**Selecting from crystals of space group P3m1 by Drude plasma energy**

The aim is to find, among 14 crystals of space group P3m1, a crystal whose Drude plasma energy is 3.747 eV to within 0.100 eV. Candidates are calculated one after another using r2SCAN in VASP.

Previous calculations give the following Fermi velocities for the candidates.

| candidate | mean Fermi velocity (×10⁵ m/s) |
|---|---|
| TiIn2Ag | 2.87 |
| AlWN2 | 2.40 |
| AlWC2 | 3.20 |
| WMoN2 | 3.74 |
| HfTiAsC | 2.84 |
| AlWAsC | 6.37 |
| TaSiC2 | 3.39 |
| Ti2AlPt | 2.71 |
| Al2CuAg | 8.73 |
| NbVSi | 4.82 |
| NbAlN2 | 3.01 |
| NbVB | 3.56 |
| HfTiPC | 3.06 |
| TiMoC | 2.04 |

In earlier results for crystals of space group P3m1, the Fermi velocity and the Drude plasma energy mostly rise together, so that a higher Fermi velocity tends to accompany a higher Drude plasma energy. This informs the choice of candidate. TiIn2Ag is calculated first. Its Drude plasma energy is 3.029 eV. Since the value falls short of the target, the next candidate has a higher Fermi velocity. This is NbVB (3.56 ×10⁵ m/s), which yields 4.495 eV. A straight line through the last two results puts the target at a Fermi velocity of about 3.21 ×10⁵ m/s. Of the remaining candidates, AlWC2 comes closest (3.20 ×10⁵ m/s), and it gives 3.377 eV. Being too low, the last result points to a higher Fermi velocity. TaSiC2, with 3.39 ×10⁵ m/s, is calculated next and gives 3.723 eV. This is the crystal that was sought, and the search ends here.